This section identifies which of 11 films with (10-10) faces has an electron affinity of 4.445 eV, within 0.060 eV. The electron affinity is calculated for one candidate at a time with HSE06@PBE in GPAW. The calculations start from structures that had already been relaxed with PBE.

Values of band gap for the candidates, obtained in earlier calculations, are collected in the table below.

```
candidate             crystal structure                     film  band gap (eV)
HgSe(10-10)                      P3_221                    4.9 Å          1.599
AlGa2In3As3P3(10-10)               P31m                    6.2 Å          1.516
GaN(10-10)                     wurtzite                   13.9 Å          2.664
AlAuO2(10-10)                  P6_3/mmc                    7.6 Å          1.148
Zn4CdO5(10-10)                        –  14 Å, Cd at the surface          2.019
Zn3CdO4(10-10)                        –  11 Å, Cd at the surface          1.984
AlAs(10-10)                    wurtzite                   10.5 Å          2.254
KAlMo2O8(10-10)                   P-3m1                    9.7 Å          2.127
AlN(10-10)                     P6_3/mmc                   14.3 Å          2.873
BP(10-10)                      wurtzite                    5.5 Å          1.743
MgTe(10-10)                           –  12 Å, Te at the surface          3.187
```

In earlier work on films with (10-10) faces, crystals with a larger band gap were mostly found to have a smaller electron affinity. The search uses this tendency to select candidates.

Calculated first, Zn3CdO4(10-10) has an electron affinity of 4.534 eV.

Since the result is too high, Zn4CdO5(10-10) is chosen next for its larger band gap (2.019 eV). Its calculation yields 4.446 eV.

The target of 4.445 eV is reached by Zn4CdO5(10-10), with 4.446 eV, after two runs.